## Crystals that contain aluminium screened for a target elastic constant C12

Which of 13 crystals that contain aluminium has an elastic constant C12 of 75.8 GPa, to within 7.0 GPa? Candidates are calculated one after another with PBEsol in ABINIT.

For each candidate, the formation energy is available from earlier work and appears in the table below.

```json
[
  {"candidate": "Al2Ga3InP6", "structure": "P-4m2", "formation energy (eV/atom)": -0.4136},
  {"candidate": "ScAlIn2N4", "structure": "R-3m", "formation energy (eV/atom)": -0.6982},
  {"candidate": "Al3AsP2", "structure": "P3m1", "formation energy (eV/atom)": -0.5226},
  {"candidate": "AlIr", "structure": "CsCl type", "formation energy (eV/atom)": -0.9228},
  {"candidate": "AlSb", "structure": "zinc blende", "formation energy (eV/atom)": -0.1212},
  {"candidate": "AlInO3", "structure": "R3c", "formation energy (eV/atom)": -2.3209},
  {"candidate": "YAlO3", "structure": "cubic perovskite", "formation energy (eV/atom)": -3.3129},
  {"candidate": "AlRh", "structure": "CsCl type", "formation energy (eV/atom)": -1.0945},
  {"candidate": "AlGa2SbP2", "structure": "I-4m2", "formation energy (eV/atom)": -0.3079},
  {"candidate": "Al3As2P", "structure": "P3m1", "formation energy (eV/atom)": -0.4773},
  {"candidate": "AlGa2P2N", "structure": "I-4m2", "formation energy (eV/atom)": -0.3411},
  {"candidate": "Al4AsP3", "structure": "R3m", "formation energy (eV/atom)": -0.5358},
  {"candidate": "AlInO3", "structure": "R-3c", "formation energy (eV/atom)": -2.2885}
]
```

Previous results for crystals that contain aluminium suggest that the elastic constant C12 is mostly lower when the formation energy is higher, and the candidates are chosen accordingly. The search begins with AlGa2P2N, for which the calculated elastic constant C12 is 42.9 GPa. With the value too low, ScAlIn2N4 is chosen next for its lower formation energy of -0.6982 eV/atom. The calculation returns 129.9 GPa. A linear estimate from the two most recent results places the target near a formation energy of -0.4761 eV/atom. The closest remaining candidate is Al3As2P (-0.4773 eV/atom), which yields 49.0 GPa. From the last two results, a linear estimate suggests a formation energy of about -0.5505 eV/atom. The nearest candidate still available is Al4AsP3, with a formation energy of -0.5358 eV/atom. It returns 53.8 GPa. The search ends here without a match. Judging by the results obtained so far and by the rule that guided the search, the crystal sought should have a formation energy between -0.6982 eV/atom and -0.5358 eV/atom, yet none of the candidates not yet computed falls within that interval. The closest value found was that of Al4AsP3, at 53.8 GPa.